You want to know which of 14 crystals that contain cobalt comes to a Debye temperature of 387.2 K, give or take 7.0 K. I work through them one at a time with PET-OMat-S in UPET.

Here is the known mean atomic mass of every candidate.

| candidate | structure | mean atomic mass (u) |
|---|---|---|
| CoPdSi2 | Pmc2_1 | 55 |
| Co2IrSn3 | Cmmm | 111 |
| CoSnN2 | P3m1 | 51 |
| V2CoNi2Si4 | P3m1 | 43 |
| Fe3Co4Pt | P4/mmm | 75 |
| CoNiPt6Si8 | Cm | 95 |
| TlCo3N | Pm-3m | 79 |
| Co3Ni2Si10 | I4/mmm | 38 |
| CrCoO3 | R32 | 32 |
| CoSnPb | Ima2 | 128 |
| TaCoCu | Cmcm | 101 |
| Nb3CoNi4Si4 | Pm | 57 |
| Co2NiRu | Cm | 69 |
| Mn2CoPd | P4/mmm | 69 |

The choice follows a trend from earlier results for crystals that contain cobalt: a higher mean atomic mass mostly comes with a lower Debye temperature.

The first candidate is Nb3CoNi4Si4, with a Debye temperature of 484.3 K.

The value is too high. Next is TlCo3N, with a higher mean atomic mass of 79 u, and it gives 381.8 K.

That is within the tolerance, so this is the crystal the search was for.